**Which of the crystals of space group Pm meets a density target**

Aim: among 9 crystals of space group Pm, find one with a density of 5.112 g/cm³, within 0.040 g/cm³. Candidates are calculated one by one with PBE in CP2K.

The mean atomic mass is already known for each candidate:

```
candidate,mean atomic mass (u)
Zr2TiNbSi4,54.45
B5Sb3As8,63.67
AlSb3As2P2,75.51
ZnAl2SnN4,36.76
YAl3N4,28.23
AlGaIn3Sb5,105.00
NbWCN,75.69
GaIn3As2P2,78.25
ScAl2InN4,33.72
```

Earlier results for crystals of space group Pm show that a higher mean atomic mass mostly goes with a higher density. This guides the choice of the next candidate. First candidate: B5Sb3As8, with a density of 4.905 g/cm³. Since the value is below the target, AlSb3As2P2 follows, with its higher mean atomic mass of 75.51 u. It gives 5.059 g/cm³. Linear estimate from the last two results: mean atomic mass about 79.58 u. Closest remaining candidate GaIn3As2P2 (78.25 u) gives 4.850 g/cm³. GaIn3As2P2 does not follow the rule of thumb: its result is further from the target. Other factors besides the mean atomic mass play a part. A higher mean atomic mass should raise the result. Candidate AlGaIn3Sb5 (105.00 u) gives 5.100 g/cm³. This crystal meets the target within tolerance, found after four runs. End of search.